## Dependence of the maximum zone-centre phonon frequency without LO shift of ZrTiO4 (P2_12_12) on biaxial strain in the (010) plane

The question is at which biaxial strain in the (010) plane the maximum zone-centre phonon frequency without LO shift of ZrTiO4 (P2_12_12) reaches 759.5 cm⁻¹, within 0.9 cm⁻¹. Calculations with PBE in VASP 6.6.1 answer it. Calculations are available only at -1.5, -1, -0.5 and 0 %, so the answer must be chosen from these settings.

At -1.5 %, the starting point, the result is 777.5 cm⁻¹.

The value from the first run, made at a limiting setting, exceeds the target. The search therefore continues on the only side left, where -1 % gives 771.5 cm⁻¹.

The last two points, joined by a straight line, meet the target at roughly 0.00 %. The closest available setting is 0 %, with a result of 759.8 cm⁻¹.

This meets the target of 759.5 cm⁻¹ within the tolerance, and no further runs are needed.